The question here is at which pressure the minimum direct gap of LiBr (rock salt) reaches 7.31 eV, within 0.03 eV. Calculations with HSE06 in Quantum ESPRESSO are used to answer it. The structures used here come from an earlier relaxation with PBEsol. The available settings are limited to 0, 5, 10, 15 and 20 GPa, and no runs are possible between or beyond them.

At 0 GPa, the first calculation gives 6.35 eV. The starting setting sat at the edge of what is available, and the value it produced is too low. That leaves only settings on one side. Running 5 GPa next gives 7.12 eV. The value approached the target without reaching it, so the next run moves on to 10 GPa. It gives 7.33 eV. That result is close enough to 7.31 eV, and the search stops.